The task is to find, among 8 sheets that contain rhenium, a crystal with a work function of 4.093 eV within 0.010 eV. We use PBE+D3(BJ) in VASP and treat the candidates one by one.

Earlier calculations give the mean nearest-neighbour distance of each candidate, as the following table lists.

\begin{tabular}{lrr}
\hline
candidate & form & mean nearest-neighbour distance (Å) \\
\hline
ReMoS4 & 3 layers & 2.39 \\
Ta2ReMoS8 & single layer & 2.42 \\
ReMo2S6 & single layer & 2.38 \\
ReSeS & 2 layers & 2.44 \\
ReMoSe2S2 & single layer & 2.43 \\
ReWS4 & 2 layers & 2.39 \\
ReWSe4 & 2 layers & 2.52 \\
ReMoSe4 & 2 layers & 2.51 \\
\hline
\end{tabular}

The choice of the next candidate follows a trend seen in earlier results for sheets that contain rhenium: a larger mean nearest-neighbour distance mostly comes with a smaller work function.

1. The search starts with ReSeS. Its work function is 4.185 eV.
2. This result is too high, so we turn to a crystal with a larger mean nearest-neighbour distance: ReMoSe4, whose mean nearest-neighbour distance is 2.51 Å. It gives 4.170 eV.
3. Since the result exceeds the target, the next candidate has a larger mean nearest-neighbour distance. We take ReWSe4 (2.52 Å) and find 4.091 eV.

The result meets the target of 4.093 eV, so this crystal is the one sought.